# Strain normal to the plane of CoNiSi4 (R-3m) as a function of biaxial strain in the (10-10) plane

This search varies the biaxial strain in the (10-10) plane for CoNiSi4 (R-3m). The target is a strain normal to the plane of 0.7 %, give or take 0.1 %. The calculations use SevenNet-l3i5 in SevenNet 0.13.0. We can run at -1, -0.5, +0.5 and +1 %. No other settings are possible.

At +0.5 %, the first run yields -0.6 %. The current value is too low. The next setting follows from physics, because a crystal that is stretched in a plane usually gets thinner across it. We choose -1 %. It yields 1.4 %. A straight line through the two latest points suggests -0.48 %. Running at -0.5 %, as close as the settings allow, gives 0.7 %. This is within the tolerance of the target, 0.7 %. The search ends here, after three runs.